# Memo: biaxial strain in the (001) plane needed to reach a target volume per atom for FeCoNiPt (Pmmm)

This memo reports a search for the biaxial strain in the (001) plane at which FeCoNiPt (Pmmm) has a volume per atom of 12.389 Å³, to within 0.030 Å³. All runs use PET-OMat-S in UPET. Runs are available only at -2, -1, 0, +1 and +2 %.

A first calculation at +1 % returns 12.514 Å³.

Current result: too high. It is known that stretching a crystal usually gives it more volume. That points to 0 %, which gives 12.392 Å³. The result meets the target (12.389 Å³) within tolerance. Search complete.